## Finding the shear strain between [1-100] and [0001] at which Zr3TiN4 (R-3m) reached the mean nearest-neighbour distance we wanted

What we set out to find was the shear strain between [1-100] and [0001] that brought the mean nearest-neighbour distance of Zr3TiN4 (R-3m) to 2.246 Å within 0.001 Å, using PBE calculations in Quantum ESPRESSO 7.5. Only the settings 0, +1.8, +3.6 and +5.4 % are admissible for the calculations.

We opened with a run at +3.6 %. It returned 2.227 Å. The value so far was too low. One point could not tell us the direction, so a second run at 0 % was needed, and it gave 2.246 Å. That landed within the tolerance, which ended the search.